Screening of crystals of three elements for a prescribed longitudinal speed of sound

Which of 10 crystals of three elements has a longitudinal speed of sound of 5.207 km/s, within 0.100 km/s? Candidates are calculated one after another with MACE-MPA-0 in MACE 0.3.16. Earlier calculations give the following values of volume per atom for the candidates.

| candidate | structure | volume per atom (Å³) |
|---|---|---|
| Sb3As5Te6 | Pm | 28.8 |
| BaSiO3 | Amm2 | 14.0 |
| Fe3Co2Ni7 | Pmm2 | 11.2 |
| La2CdSi | Amm2 | 29.0 |
| Co3Ni4Cu | P3m1 | 11.1 |
| V2HgS4 | spinel | 20.2 |
| CoPdSi2 | Pmc2_1 | 13.1 |
| W4MoN5 | P-6m2 | 9.9 |
| PdIrSi2 | Pmn2_1 | 14.7 |
| MgZrBi2 | R-3m | 27.5 |

The choice is guided by a trend seen in earlier results for crystals of three elements: as the volume per atom rises, the longitudinal speed of sound mostly falls.

First, Sb3As5Te6 is calculated. Its longitudinal speed of sound is 3.040 km/s. This is too low, so a crystal with a smaller volume per atom is taken next: PdIrSi2, with 14.7 Å³. It gives 5.273 km/s. The search among the crystals ends here, since this one fulfils the condition.